Using PBE+D3(BJ) in VASP, we look for the biaxial strain in the (10-10) plane at which the density of InN (wurtzite) comes to 7.144 g/cm³, with a tolerance of 0.020 g/cm³. Our runs are limited to the settings -4.5, -3, -1.5 and 0 %.

The search starts at -1.5 %, where the result is 6.902 g/cm³.

The current value is too low, and stretching a crystal usually lowers its density. The next setting is therefore -3 %. It returns 7.019 g/cm³.

We fit a straight line to the last two runs and find the target at roughly -4.6 %. Running at -4.5 %, the nearest available setting, gives 7.138 g/cm³.

This meets the target of 7.144 g/cm³ within the tolerance, and the search finishes after three runs.